The goal is a maximum zone-centre phonon frequency without LO shift of 148.0 cm⁻¹, within 10.0 cm⁻¹. We test 10 crystals of two elements one by one, using SevenNet-0 in SevenNet. Known values of mean nearest-neighbour distance from earlier calculations:

```
candidate  structure  mean nearest-neighbour distance (Å)
Si5Ge           Pmma                               2.3730
SiGe3            R3m                               2.4371
NbN        rock salt                               2.2262
NiBi2           C2/m                               2.7223
Fe3Sn          Fm-3m                               2.6132
PdSi           P2_13                               2.5915
PdF2          rutile                               2.1449
Ge9Sn            R3m                               2.5094
NiMo       CsCl type                               2.5938
Na3Bi       P6_3/mmc                               3.2037
```

The choice follows a trend from earlier results for crystals of two elements: where the mean nearest-neighbour distance is larger, the maximum zone-centre phonon frequency without LO shift is mostly lower.

First, NbN: the maximum zone-centre phonon frequency without LO shift is 411.7 cm⁻¹. Since the value is too high, we try Na3Bi. Its mean nearest-neighbour distance of 3.2037 Å is larger. The result is 147.9 cm⁻¹. This crystal matches the target of 148.0 cm⁻¹. No further candidates are needed.